A crystal with a chosen longitudinal speed of sound among crystals of space group Imm2 that contain carbon

Candidates from a set of 12 crystals of space group Imm2 that contain carbon are calculated one at a time with MACE-MPA-0 in MACE, until one shows a longitudinal speed of sound of 4.692 km/s within 0.200 km/s.

Earlier calculations report the mean nearest-neighbour distance of all candidates, and the table below summarises these values.

```json
[
  {"candidate": "Ti3Nb2C2N3", "mean nearest-neighbour distance (Å)": 2.14},
  {"candidate": "Ti2Mo2CN3", "mean nearest-neighbour distance (Å)": 2.14},
  {"candidate": "TaVWC3", "mean nearest-neighbour distance (Å)": 2.13},
  {"candidate": "GePb3C2", "mean nearest-neighbour distance (Å)": 2.38},
  {"candidate": "TaNbCS", "mean nearest-neighbour distance (Å)": 2.32},
  {"candidate": "Si4Ge4PbC", "mean nearest-neighbour distance (Å)": 2.31},
  {"candidate": "TaNb3C4", "mean nearest-neighbour distance (Å)": 2.27},
  {"candidate": "ZrSi4Ge4C", "mean nearest-neighbour distance (Å)": 2.28},
  {"candidate": "HfTa2V2C5", "mean nearest-neighbour distance (Å)": 2.17},
  {"candidate": "Hf2AlC", "mean nearest-neighbour distance (Å)": 2.28},
  {"candidate": "Hf2GeC", "mean nearest-neighbour distance (Å)": 2.32},
  {"candidate": "Zr2VCN2", "mean nearest-neighbour distance (Å)": 2.20}
]
```

Earlier results for crystals of space group Imm2 that contain carbon show that those with a larger mean nearest-neighbour distance mostly have a lower longitudinal speed of sound, and this trend guides the choice among the candidates.

The search begins with ZrSi4Ge4C, which yields 5.039 km/s. Being above the target, this points to a crystal with a larger mean nearest-neighbour distance, and Si4Ge4PbC, at 2.31 Å, yields 4.653 km/s. This meets the target: Si4Ge4PbC gives 4.653 km/s, and the search takes two runs.